Search over share of Sn replaced by Si for a set volume per atom of SnO2 (Pbcn)

Search for the share of Sn replaced by Si that brings the volume per atom of SnO2 (Pbcn) to 7.8 Å³, within 0.2 Å³, using MACE-MPA-0 calculations in MACE. Possible settings for the runs: 0, 25, 50, 75 and 100 % only.

The first calculation, at 0 %, comes out at 12.3 Å³. An end setting was used first and its value is too high. Only one side is left to search, and 50 % comes next, with 10.2 Å³.

Not there yet, though the trend is right. The run at 75 % gives 8.9 Å³. From a linear estimate the target lies at about 96 %. The run at 100 %, as near as is available, gives 7.9 Å³. Inside the tolerance, so search finished. Total: four runs.